**Worked exercise: setting the ionisation energy of MnBi2Te4 (single layer) through the biaxial strain in its plane**

We wanted to find the biaxial strain in its plane at which the ionisation energy of MnBi2Te4 (single layer) came to 4.826 eV, within 0.020 eV, and answered this with PBEsol calculations in VASP 6.6.1. Only 0, +1.5, +3 and +6 % were open to calculation, so the answer had to be chosen from among these values.

Starting at +6 %, we found 5.054 eV. With the first run at the end of the available range and its result too high, every remaining candidate lay on one side. We took +3 % next and obtained 4.933 eV. From the last two runs, a linear estimate put the target at about +0.3 %. The nearest setting we could use was 0 %. It gave 4.708 eV. According to a straight line through the two latest points, the target lay near +1.6 %. A run at +1.5 %, as close to this as possible, gave 4.829 eV. The value was within the tolerance of the target, which ended the search.